## Finding a crystal with a set volume per atom among crystals that contain gallium

The goal is a volume per atom of 27.3 Å³, to within 0.7 Å³, among 12 crystals that contain gallium. Candidates are calculated one after another with PBE in the unnamed code.

The table gives the known mean atomic mass of every candidate.

```json
[
  {"candidate": "GaOs3 (Cu3Au type)", "mean atomic mass (u)": 160.1},
  {"candidate": "GaIn3P4 (P-43m)", "mean atomic mass (u)": 67.3},
  {"candidate": "Ga2O (P-3m1)", "mean atomic mass (u)": 51.8},
  {"candidate": "Sc2GaN3 (P4mm)", "mean atomic mass (u)": 33.6},
  {"candidate": "Ga3BiO4 (I-42m)", "mean atomic mass (u)": 60.3},
  {"candidate": "Ga2I (cubic Laves)", "mean atomic mass (u)": 88.8},
  {"candidate": "Ga3C (Fm-3m)", "mean atomic mass (u)": 55.3},
  {"candidate": "Ga2O3 (corundum)", "mean atomic mass (u)": 37.5},
  {"candidate": "Al2GaP3 (P3m1)", "mean atomic mass (u)": 36.1},
  {"candidate": "Ga3In2As3 (P-4m2)", "mean atomic mass (u)": 82.9},
  {"candidate": "YGaS (P4_2/mmc)", "mean atomic mass (u)": 63.6},
  {"candidate": "GaC4 (Pm-3m)", "mean atomic mass (u)": 23.6}
]
```

Among crystals that contain gallium, a higher mean atomic mass has mostly gone with a larger volume per atom in earlier results, and the search uses this. We start with GaIn3P4 and obtain 25.0 Å³. The result is below the target. We move to a higher mean atomic mass and take Ga3In2As3 (82.9 u), which gives 27.2 Å³. This crystal is the one sought, and the search ends here.